Using Quantum ESPRESSO at the PBEsol level, we search for the share of F replaced by Cl at which CsF (rock salt) attains a mean nearest-neighbour distance of 2.98 Å, to within 0.02 Å. No settings other than 0, 25, 50, 75 and 100 % were included in the calculations.

The first calculation, at 75 %, gives 3.37 Å. The value is too high. Since one run alone does not show which way to proceed, a further run is made at 50 %, which yields 3.27 Å. The direction of the last step was correct but its size too small. Continuing to 0 % gives 2.97 Å. Agreement with 2.98 Å is thus achieved within the tolerance, concluding the search after three runs.